Which of the crystals of space group Pm-3m reaches a target density

The target is a density of 4.35 g/cm³, with a tolerance of 0.20 g/cm³. We compute candidates from 13 crystals of space group Pm-3m one after the other, using PBEsol in the unnamed code.

The mean atomic mass is already known for every candidate. The table lists it:

| candidate | mean atomic mass (u) |
|---|---|
| Y3InO | 79.5 |
| Sr3VO4 | 47.2 |
| Co3InN | 61.1 |
| YRh3B | 81.7 |
| Y3AlO | 61.9 |
| SrPb3O4 | 96.7 |
| Mg3GaN | 31.3 |
| Y3GaO | 70.5 |
| Sc3AlN | 35.2 |
| Zr3TiO8 | 37.5 |
| YB6 | 22.0 |
| Al8CoNi3 | 37.6 |
| Lu3ZrN4 | 84.0 |

Earlier results for crystals of space group Pm-3m show that those with a higher mean atomic mass mostly have a higher density. This guides the choice of the next candidate.

We begin with Co3InN and find 9.31 g/cm³. The result lies above the target. We move to a lower mean atomic mass and choose YB6 (22.0 u), which yields 3.77 g/cm³. The last two results define a line that meets the target at a mean atomic mass of roughly 26.1 u. We choose Mg3GaN, with 31.3 u, and get 3.36 g/cm³. The result for Mg3GaN moves away from the target, against the rule of thumb. The mean atomic mass is not all that counts. We continue the search. To raise the result, we pick Al8CoNi3, whose mean atomic mass is higher at 37.6 u. The calculation gives 4.21 g/cm³. The result lies within the tolerance. We take this crystal as the answer and end the search.